# Strain along [010] under uniaxial stress as a means of adjusting the density of NaLiAs2Se4 (Cm)

The aim was to find the strain along [010] under uniaxial stress that brings the density of NaLiAs2Se4 (Cm) to 4.640 g/cm³, within 0.004 g/cm³. The calculations used PBEsol in GPAW. Only the settings -2, -1, 0, +1 and +2 % can be computed.

The initial run at 0 % resulted in 4.603 g/cm³.

So far the result is too low. It is known that stretching a crystal usually lowers its density. The search therefore moves to −2 %. There the value is 4.640 g/cm³. This lies within the tolerance of the target value. No further runs are needed.